**Which of the crystals that contain germanium has the wanted band gap**

Target: band gap equal to 0.870 eV within 0.100 eV, among 13 crystals that contain germanium. Method HSE06, code VASP 6.6.1, one candidate per run. Earlier calculations give the following mean nearest-neighbour distances for the candidates:

\begin{tabular}{lr}
\hline
candidate & mean nearest-neighbour distance (Å) \\
\hline
Al2GeSe (I-42d) & 2.46 \\
MgGe2SeS2 (I4/mmm) & 2.68 \\
MgGeSb2 (I-42d) & 2.69 \\
Si3Ge3N8 (R3) & 1.76 \\
Zn4SiGeO8 (I-4) & 1.77 \\
Zn4Ge2SnPbAs8 (C2) & 2.47 \\
GeTe2 (P4\_12\_12) & 2.58 \\
Si6Ge5C (P31m) & 2.18 \\
SiGe (P6\_3mc) & 2.40 \\
Nb4Co4SiGe3 (P-43m) & 2.42 \\
MgGeAs2 (I-42d) & 2.48 \\
Ca3GeO (Pm-3m) & 2.56 \\
GeTe (R3m) & 2.82 \\
\hline
\end{tabular}

Among crystals that contain germanium, a larger mean nearest-neighbour distance has mostly gone with a smaller band gap in earlier results, so the search uses that. The calculated band gap of GeTe2, the first candidate, is 1.092 eV. The result is too high. MgGe2SeS2, whose mean nearest-neighbour distance is 2.68 Å and so larger, gives 0.869 eV. That is close enough to 0.870 eV to be within the tolerance, so this crystal is the one sought.